At which thickness of a film with (010) faces does the mean nearest-neighbour distance of TaNbAsP (Imm2) reach 2.4970 Å, within 0.0006 Å? Calculations with PBEsol in the unnamed code answer this. The choice is limited to 5.1, 6.8, 8.5 and 10.2 Å, since runs are possible only there.

At 6.8 Å, the first run gives 2.4985 Å. A second run is needed to find the direction, as the value is too high. At 8.5 Å it gives 2.5082 Å.

The last step went the wrong way, so the next run is at 5.1 Å, on the other side. It gives 2.4970 Å. That lies close enough to the target of 2.4970 Å, and the search stops here.